Which of 14 crystals that contain gallium has an effective hole mass of 0.694 mₑ, within 0.030 mₑ? We calculate the effective hole mass one candidate at a time with LAK in VASP. Previous calculations supply the minimum direct gap for all candidates. We list them here.

| candidate | minimum direct gap (eV) |
|---|---|
| YGaIn4N6 (P3) | 1.234 |
| AlGaInAs3 (P3m1) | 0.792 |
| LuGaO3 (P6_3/mmc) | 3.442 |
| Ga4As3P (Cm) | 1.302 |
| Al3GaSbAs3 (Ima2) | 1.046 |
| GaBPN (P3m1) | 1.026 |
| Ga2InB2As5 (I-4m2) | 0.637 |
| ZnGa2SnN4 (Pm) | 0.823 |
| YScGaN3 (P3m1) | 2.396 |
| AlGaIn4N6 (P3) | 1.000 |
| Ga2InBN4 (Pm) | 1.867 |
| GaIn3N4 (P3m1) | 0.471 |
| GaAgO2 (R-3m) | 2.322 |
| YGaN2 (R-3m) | 2.486 |

The choice of candidates follows earlier results for crystals that contain gallium, in which those with a larger minimum direct gap mostly show a larger effective hole mass.

For AlGaIn4N6, the first candidate, we get 0.350 mₑ. This is too low, so we move to a crystal with a larger minimum direct gap: Ga2InBN4, with 1.867 eV. It gives 0.459 mₑ. Too low, so we pick YGaN2, with a larger minimum direct gap of 2.486 eV, and get 0.736 mₑ. From the last two points, a straight line gave about 2.392 eV for the minimum direct gap at the target. YScGaN3, with 2.396 eV, was nearest among those left and gave 0.694 mₑ. So this crystal is the one we look for, found after four runs.